The aim is to identify, among 12 crystals of space group C2/m that contain sulfur, a crystal whose longitudinal speed of sound is 3.18 km/s within 0.04 km/s. Calculations with PET-MAD-S 1.6 in UPET 0.3.1 are performed on one candidate at a time. The mean atomic mass of each candidate is already known and is listed in the following table.

\begin{tabular}{lr}
\hline
candidate & mean atomic mass (u) \\
\hline
TiZnTl2S4 & 81.3 \\
Pb4Te2SeS & 149.4 \\
Sn6Te2Se3S & 103.0 \\
Cd8Se5S3 & 86.9 \\
Li2LuBiS4 & 65.8 \\
Pb6Te2SeS3 & 139.5 \\
Ga6SbPS4 & 58.3 \\
SnPbTeS & 121.4 \\
Sn8Se5S3 & 90.0 \\
LaPb2PS6 & 77.7 \\
Zn3Sb2S2Cl8 & 52.5 \\
Sn6Te2SeS3 & 95.2 \\
\hline
\end{tabular}

For crystals of space group C2/m that contain sulfur, the longitudinal speed of sound has been found in most cases to decrease as the mean atomic mass increases, which informs the selection of the next candidate.

Starting with Sn8Se5S3, the calculated longitudinal speed of sound amounts to 3.91 km/s. Since the value exceeds the target, the search turns to a crystal with a higher mean atomic mass, namely Pb4Te2SeS (149.4 u). The result is 3.07 km/s. A linear estimate from the last two results puts the target near a mean atomic mass of 141.6 u. Of the candidates still available, Pb6Te2SeS3, at 139.5 u, is closest, and its calculation yields 3.20 km/s. Pb6Te2SeS3 meets the target with a value of 3.20 km/s. The search required three runs.